Dependence of the volume per atom of Si3GeO8 (Cmmm) on the biaxial strain in the (001) plane

At what biaxial strain in the (001) plane does the volume per atom of Si3GeO8 (Cmmm) come to 7.913 Å³, within 0.020 Å³? To find out, calculations were run with LDA in SIESTA. Calculations are available only at the settings -1.6, -0.8, 0, +0.8 and +1.6 %.

The initial run is made at 0 % and gives 8.087 Å³. At this stage the value was too high. It is known that stretching a crystal usually gives it more volume. The search therefore turned to -0.8 %, and the result was 7.992 Å³. The last two results, joined by a straight line, point to about -1.47 %. Since the nearest available setting is -1.6 %, the next run is made there. It gives 7.902 Å³. That result is within the tolerance, and the search is complete after three runs.